Which thickness of a film with (110) faces gives GaN (zinc blende) a mean nearest-neighbour distance of 1.9008 Å? The tolerance is 0.0020 Å. Runs with PBEsol in the unnamed code settle this. Each run must use one of the settings 4.9, 8.1, 11.3 and 14.6 Å.

Starting at 11.3 Å gives a value of 1.9121 Å. The result is too high. A second point is needed to find the direction. At 14.6 Å the value is 1.9189 Å. The last step went the wrong way. The next run is on the other side, at 8.1 Å. It gives 1.9014 Å. The tolerance is met. The search is complete after three runs.

Every run is listed in the table that follows. The rows keep the order in which the runs were made.

```
thickness (Å),mean nearest-neighbour distance (Å)
11.3,1.9121
14.6,1.9189
8.1,1.9014
```